Which pressure gives AlGaCO (R3m) a density of 4.359 g/cm³, within 0.030 g/cm³? This is determined with MACE-MPA-0 in MACE 0.3.16. Runs are possible only at the following settings: 0, 5, 10 and 20 GPa.

Starting at 20 GPa gives 4.749 g/cm³. The value so far is too high. Since pressure raises the density, the next run uses 10 GPa, which gives 4.513 g/cm³. By a straight line through the last two runs, the target lies near 3.5 GPa. At 5 GPa, the nearest available setting, the result is 4.378 g/cm³. This is within the tolerance. The search is complete after three runs.

All runs described above are listed below in the order in which they were made.

| pressure (GPa) | density (g/cm³) |
|---|---|
| 20 | 4.749 |
| 10 | 4.513 |
| 5 | 4.378 |